### Screening crystals of two elements for a set Fermi velocity

Among 11 crystals of two elements, we are looking for one whose Fermi velocity is 11.5 ×10⁵ m/s, to within 0.4 ×10⁵ m/s. Each candidate is calculated in turn with LAK in VASP 6.6.1. For each candidate, the volume per atom is already known from earlier calculations. The values are collected in the following table.

```
candidate             volume per atom (Å³)
YSe (rock salt)                       24.8
IrRu (R-3m)                           14.3
CuW (P4/nmm)                          14.4
LuAu (CsCl type)                      22.3
Ga2Au (antifluorite)                  20.0
NbMo3 (Immm)                          16.9
CoNi3 (Cu3Au type)                    11.2
BiTe (rock salt)                      36.4
Ni3Si (Cu3Au type)                    10.8
GeC (rock salt)                       10.3
PtW (Pmma)                            15.5
```

Earlier results for crystals of two elements show that those with a larger volume per atom mostly have a higher Fermi velocity as well. We use this to guide the choice among the candidates.

Starting with GeC, we find a Fermi velocity of 7.0 ×10⁵ m/s.

The value lies below the target, so we turn to LuAu, whose volume per atom of 22.3 Å³ is larger. It comes out at 8.0 ×10⁵ m/s.

That is too low, so next we take a crystal with a larger volume per atom: YSe, whose volume per atom is 24.8 Å³. It gives 8.5 ×10⁵ m/s.

The result is below the target. We therefore move to a larger volume per atom and try BiTe (36.4 Å³), which gives 11.7 ×10⁵ m/s.

With that, this crystal meets the target of 11.5 ×10⁵ m/s, and no further candidates need checking.